I looked for the thickness of a film with (0001) faces that brings the surface energy of GeO2 (P3_121) to 0.637 J/m², within 0.003 J/m², using PET-OMAD-S in UPET 0.3.1. Runs are limited to 5.7, 9.5, 13.3 and 17.1 Å, and no other settings are available.

First run: 13.3 Å, giving 0.645 J/m². That's too high, and from one run there's no telling which way to go, so the second run is at 9.5 Å. It gives 0.653 J/m². That went the wrong way, so the next setting is 17.1 Å, on the opposite side. It comes out at 0.637 J/m². 17.1 Å does it, with 0.637 J/m². The target of 0.637 J/m² was reached in three runs.

For reference, this table lists every run from above in the order they were done.

| thickness (Å) | surface energy (J/m²) |
|---|---|
| 13.3 | 0.645 |
| 9.5 | 0.653 |
| 17.1 | 0.637 |